We seek the pressure at which CaS (rock salt) has a Debye temperature of 483.79 K, within 1.00 K. The calculations use PBEsol in Quantum ESPRESSO. We can run the calculation at 0, 1, 2, 3 and 4 GPa, and at no other setting.

First run: at 0 GPa, the value is 463.74 K. An extreme setting was tried first. The value there is too low. Only one direction is left open. Setting 1 GPa is run next. It yields 470.79 K. The linear estimate from the last two runs is about 2.8 GPa. We run the nearest setting, 3 GPa. The result is 483.32 K. This is close enough. The search is complete after three runs.